### Finding the biaxial strain in its plane that gives Nb5S8 (single layer) a chosen film height

For Nb5S8 (single layer), what biaxial strain in its plane gives a film height of 9.550 Å within 0.010 Å? Calculations with PBE, done in SIESTA, will tell us. Keep in mind that the search is limited to the settings 0, +0.8, +1.6 and +3.2 %, because runs can only be carried out at these.

Our first calculation is at 0 %. The result is 9.632 Å. With the starting setting at one extreme and its result too high, the remaining options all lay in one direction. Following that direction, +0.8 % was run next and gave 9.581 Å.

The last two runs define a straight line, and it meets the target at about +1.29 %. Since +1.6 % is the nearest setting we can use, we run there and find 9.528 Å. Neither +0.8 % nor +1.6 % gives a result within the tolerance, although the target of 9.550 Å lies between them and they are neighbours among the available settings. We therefore take +1.6 % as the closest, with 9.528 Å. If the result changed linearly between the two, the target would be reached at about +1.27 %.